Setting the mean nearest-neighbour distance of ZnO (zinc blende) by share of Zn replaced by La

Sought here is the share of Zn replaced by La at which ZnO (zinc blende) attains a mean nearest-neighbour distance of 2.2043 Å, within 0.0200 Å, as calculated with PBE in SIESTA. Calculations can only be run at 0, 25, 50, 75 and 100 %.

The first run, at 100 %, gives 2.4577 Å.

Because the opening run already used the outermost setting and came out too high, the search could move in one direction only. The next run used 75 %, with the result 2.4090 Å.

Moving further in the same direction, to 50 %, yields 2.1935 Å.

The target of 2.2043 Å is met within the tolerance, and no further runs are needed.

For exactly 2.2043 Å, interpolation between the runs suggests a setting of about 51.3 %.